Using PBEsol in VASP 6.6.1, I vary the share of Te replaced by S until the lattice parameter b of MgTe (wurtzite) is 7.3552 Å to within 0.0500 Å. I can only run the calculations at 0, 25, 50, 75 and 100 %.

I started at 25 % and got 7.6399 Å. The value is above the target. To find out which way to move, I ran 0 %, which gives 7.8998 Å. The last two runs, joined by a straight line, point to about 52 %. The closest I can take is 50 %, which gives 7.3655 Å. Good enough: the result is within tolerance, and I made three runs in total.